**Screening crystals of space group C2 for a target band gap**

Which of the 8 crystals of space group C2 reaches a band gap of 1.20 eV, within 0.10 eV? We answer this by calculating candidates one at a time with PBE in VASP.

The candidates and their known mean atomic mass are listed in the table.

| candidate | mean atomic mass (u) |
|---|---|
| KCrP2S7 | 34 |
| SrHfAl6O12 | 31 |
| Na4SiCO6 | 19 |
| MgZn2Cd3Hg2Te8 | 120 |
| NaLiB2O4 | 14 |
| Al6SbAs2P3 | 44 |
| CsRbTl2Bi4O8 | 99 |
| GaInAs2 | 84 |

Within crystals of space group C2, earlier results link a higher mean atomic mass to a smaller band gap in most cases. This relation shapes the choice of candidates.

The search begins with SrHfAl6O12, with a band gap of 3.37 eV. Since the value is too high, we picked GaInAs2, which has a higher mean atomic mass of 84 u. The result is 0.00 eV. The result is below the target, which points to a crystal with a lower mean atomic mass. Next is Al6SbAs2P3 (44 u), giving 1.01 eV. A linear estimate from the two most recent results gives a mean atomic mass of about 36 u. The nearest remaining crystal is KCrP2S7, with 34 u, and it gives 1.21 eV. We stop with KCrP2S7, whose result of 1.21 eV is close enough to 1.20 eV. It took four runs.